**Matching a prescribed longitudinal speed of sound within a set of crystals that contain nickel**

To find which of 13 crystals that contain nickel reaches a longitudinal speed of sound of 4.09 km/s within 0.06 km/s, the candidates are calculated one by one with EAM in LAMMPS. Earlier calculations give the volume per atom of each candidate, as listed below.

| candidate | structure | volume per atom (Å³) |
|---|---|---|
| Fe2CoNi4Pd | P4/mmm | 11.706 |
| Fe3Ni7PdPt | Pmmm | 11.657 |
| AlNiWMo | F-43m | 15.451 |
| Fe5Ni4AgPt2 | Pmm2 | 12.210 |
| Co6NiPt | P-6m2 | 11.351 |
| NiCu2Ag | P-3m1 | 13.360 |
| FeNiPt2 | P4/mmm | 12.725 |
| FeCoNi2 | P4/mmm | 11.148 |
| NiCu6Pt | P4/mmm | 11.634 |
| Fe6Co5Ni | Cmmm | 11.397 |
| FeCo3Ni3Pd | P-4m2 | 11.655 |
| Fe2Ni8PdPt | P2/m | 11.489 |
| AlNi | CsCl type | 11.357 |

Among crystals that contain nickel, a larger volume per atom has mostly gone with a lower longitudinal speed of sound in earlier results, and the choice of candidates follows this.

For Fe3Ni7PdPt, the first candidate, the longitudinal speed of sound comes out as 4.73 km/s.

The result is too high, so the next candidate should have a larger volume per atom: NiCu2Ag, at 13.360 Å³, which gives 4.13 km/s.

The tolerance is satisfied, which identifies this crystal as the one the search was looking for.